## Adjusting the biaxial strain in the (010) plane to obtain a target in-plane stress for Ni3Cu3Sn2 (Pm)

We searched for the biaxial strain in the (010) plane that brought the in-plane stress of Ni3Cu3Sn2 (Pm) to 4.2 GPa, within 0.5 GPa, using r2SCAN calculations performed with VASP 6.6.1. The grid of settings comprised -2.4, -1.2, +1.2 and +2.4 % only.

At +1.2 %, the initial calculation yielded 2.8 GPa. The result was too low. It is known that more stretching needs more tensile stress. The search therefore moved to +2.4 %, and this run gave 5.1 GPa. No available setting reproduced the target of 4.2 GPa within the tolerance. It lay between the results for the neighbouring settings +1.2 % and +2.4 %. The better of these was +2.4 %, with 5.1 GPa, and a straight line through both results crossed the target at approximately +1.9 %.